Search for a specified ionisation energy in films with (010) faces

This section identifies which of 14 films with (010) faces reaches an ionisation energy of 5.46 eV to within 0.10 eV. Each candidate is calculated in turn with rSCAN in VASP 6.6.1. Structural relaxation had been carried out with PBEsol before the present calculations. The following table lists the band gap of the candidates, taken from earlier calculations.

```
candidate         crystal structure                    film  band gap (eV)
HfO2(010)                    P2_1/c                  10.3 Å           2.19
Ge4SnTe3Se2(010)                 Cm                   4.1 Å           0.78
Bi2O3(010)                   P2_1/c                   4.0 Å           3.50
ZnCd3Se4(010)                    Cm                   6.3 Å           2.25
HgPb3Te3Se(010)                Amm2                  18.2 Å           0.62
CsRbCu2O4(010)                 Amm2                   7.6 Å           0.58
Ge5Te3S2(010)                    Cm                   8.0 Å           0.88
Al4GaAs5(010)                  Imm2                  10.1 Å           1.06
TaVO5(010)                   P2_1/m                   9.3 Å           1.39
Ga2AsP(010)                      Cm                  11.7 Å           1.53
CsInTe3(010)                 P2_1/c                  19.9 Å           1.38
CaHgF4(010)                    Cmmm                  11.1 Å           2.36
Sc2AlIn3N6(010)                   –  10 Å, N at the surface           0.64
Li2HfO3(010)                   C2/c                  13.4 Å           3.64
```

The choice of candidates follows a trend from earlier results for films with (010) faces: a larger band gap mostly comes with a higher ionisation energy. We start with TaVO5(010), which gives 6.71 eV. Being above the target, the result calls for a smaller band gap. The next candidate, CsRbCu2O4(010) at 0.58 eV, gives 3.96 eV. Linear estimation from the last two results points to a band gap of about 1.02 eV. We take Al4GaAs5(010), whose band gap of 1.06 eV is the closest available, and obtain 5.53 eV. This matches the target of 5.46 eV, so the search ends with this crystal.